We sought the biaxial strain in the (001) plane at which the volume per atom of Ba2ZrTiO6 (P4/mmm) reaches 14.061 Å³, within 0.040 Å³, using PBE calculations in VASP 6.6.1. Runs are available at -1, 0, +1 and +2 % and at no other settings.

The initial setting of 0 % results in 14.140 Å³.

The value obtained so far is too high. Since stretching a crystal usually gives it more volume, the next run was made at −1 %, which gives 13.950 Å³.

Between the neighbouring settings −1 % and 0 % the result passes through the target of 14.061 Å³, but neither setting itself comes within the tolerance. The best available result is therefore that for 0 %, 14.140 Å³. On a linear interpolation, the target corresponds to about −0.4 %.